Search over biaxial strain in the (110) plane for a chosen density of MnFeNi9Pt (P4mm)

Aim of these runs: find the biaxial strain in the (110) plane at which the density of MnFeNi9Pt (P4mm) comes to 10.23 g/cm³ within 0.01 g/cm³. Method: MACE-MPA-0, program: MACE 0.3.16. My calculations are restricted to -2.4, -1.6, -0.8 and 0 %, so the answer has to come from those runs.

Starting point: −1.6 %, giving 10.14 g/cm³.

The last result is too low, and stretching a crystal usually lowers its density. I therefore chose −2.4 % as the next setting. Result: 10.23 g/cm³. This is close enough to 10.23 g/cm³, and the search ends.